Of 9 crystals that contain tellurium, we looked for one with a density of 7.4 g/cm³ to within 0.1 g/cm³, calculating the density with PBEsol in Quantum ESPRESSO for one candidate at a time.

Each candidate's mean atomic mass, known beforehand, is listed here.

```
candidate   structure  mean atomic mass (u)
Mn2TeSe         P-4m2                 79.11
MgZnTe2         P-4m2                 86.22
AgSbTeSe          R3m                109.05
Y2Ge2Te5        P-3m1                106.79
K4PbTe3        I4/mcm                 93.30
ZnGeTe2          R-3m                 98.30
ZnCd3TeSe3       P3m1                 95.89
ZrWTe8           P422                129.59
Cd2HgTe3           Pm                134.70
```

We relied on a trend seen earlier for crystals that contain tellurium, where those with a higher mean atomic mass mostly also had a higher density.

The density of Mn2TeSe, the first candidate, was 4.8 g/cm³.

This was too low, so the next candidate had a higher mean atomic mass: ZrWTe8, at 129.59 u. It gave 7.4 g/cm³.

The target of 7.4 g/cm³ was met by ZrWTe8, which gave 7.4 g/cm³.